The question addressed here is which pressure brings the density of W3MoO12 (P4mm) to 6.347 g/cm³, to within 0.020 g/cm³, and it is answered by a series of SevenNet-0 calculations with SevenNet 0.13.0. The setup permits computations at 0, 4, 8, 12 and 16 GPa, and no further settings are included in the series.

The search opens with a run at 0 GPa, which gives 6.012 g/cm³. As the current result is too low and pressure raises the density, the search continues on the side this indicates, with 8 GPa. That run gives 6.258 g/cm³.

A linear estimate based on the two latest runs puts the target near 10.9 GPa. Running at 12 GPa, the nearest available setting, we obtain 6.361 g/cm³. This lies within the tolerance around the target of 6.347 g/cm³, so the search ends here after three runs.

The complete sequence of runs, from the first to the last, is given in the following table.

```
pressure (GPa)  density (g/cm³)
0                         6.012
8                         6.258
12                        6.361
```